**Setting the lattice parameter c of In2S3 (Cc) by share of S replaced by Se**

Target: a lattice parameter c of 7.51 Å for In2S3 (Cc), within 0.03 Å. Setting: share of S replaced by Se. Method: PET-MAD-S 1.6 in UPET 0.3.1. For this, the options are 0, 33.3, 66.7, 83.3 and 100 %, with nothing outside that list.

First up is 33.3 %, giving 7.46 Å. This is too low, and the right direction is not yet known. At 83.3 %, the second run gives 7.65 Å.

Since the target falls between the results at 33.3 % and 83.3 %, we try 66.7 %, which lies in between. The result is 7.59 Å. The search ends without a match. The target of 7.51 Å falls between the results for the neighbouring settings 33.3 % and 66.7 %, and both miss the tolerance. 33.3 % comes closest with 7.46 Å. Interpolating linearly puts the target at roughly 46 %.